Among 14 crystals that contain molybdenum, one with a formation energy of −0.4935 eV/atom, within 0.0500 eV/atom, is sought. Candidates are calculated one at a time with PBEsol in VASP 6.6.1. From earlier calculations, the mean nearest-neighbour distance of every candidate is already known.

```
candidate	structure	mean nearest-neighbour distance (Å)
PdWMoSi3	Amm2	2.5586
MnMo	CsCl type	2.5583
NbMoSi4	C2/m	2.6249
CrMoCN	P-6m2	2.0577
WMoS3O	Imma	2.1904
V2MoB6	R-3m	1.9240
Co3Ir5Mo8	Fmm2	2.6437
Re2WMo5	P-4m2	2.5573
Ag2MoO4	spinel	1.9682
CaMoSnO6	P312	1.9939
Zr2HfMoC4	Cm	2.2501
Ti3MoSi3Ge	Pmm2	2.5499
FeMoB	P-62m	2.2184
Cr2Mo2C3	C2/m	1.9828
```

Among crystals that contain molybdenum, a larger mean nearest-neighbour distance mostly goes with a higher formation energy, according to earlier results. The choice of candidate follows this.

1. The search starts with CaMoSnO6, which gives −2.1853 eV/atom.
2. The value falls short, so the next candidate has a larger mean nearest-neighbour distance: Co3Ir5Mo8 (2.6437 Å), giving −0.2094 eV/atom.
3. Linear estimate from the last two results: a mean nearest-neighbour distance of about 2.5503 Å. The closest remaining candidate is Ti3MoSi3Ge, at 2.5499 Å, giving −0.4776 eV/atom.

Its result matches the target of −0.4935 eV/atom within the tolerance, and the search stops after three runs.